## Matching a target lattice parameter c within crystals of space group P2/c that contain oxygen

Which of 12 crystals of space group P2/c that contain oxygen has a lattice parameter c of 7.8484 Å within 0.0400 Å? The lattice parameter c is calculated with SevenNet-l3i5+D3(BJ) in SevenNet 0.13.0, one candidate at a time. Known values of mean atomic mass for the candidates are given below.

```
candidate  mean atomic mass (u)
TaBi2PO8                   63.2
TaVBi2O8                   64.8
ZnWO4                      52.2
NbInO4                     45.3
TaBi2AsO8                  66.8
ZrHfO4                     55.6
HfGeO4                     52.5
HfSnO4                     60.2
HfTiO4                     48.4
NaMnO2                     27.5
TaNbBi2O8                  68.3
Hf2N2O                     80.2
```

Since earlier results for crystals of space group P2/c that contain oxygen show that a higher mean atomic mass mostly goes with a larger lattice parameter c, the choice follows this trend. HfGeO4 comes first and gives 5.6474 Å. Being too low, the result calls for a higher mean atomic mass. Hf2N2O, with 80.2 u, gives 7.8709 Å. This crystal matches the target of 7.8484 Å within tolerance and is the one sought, found after two runs.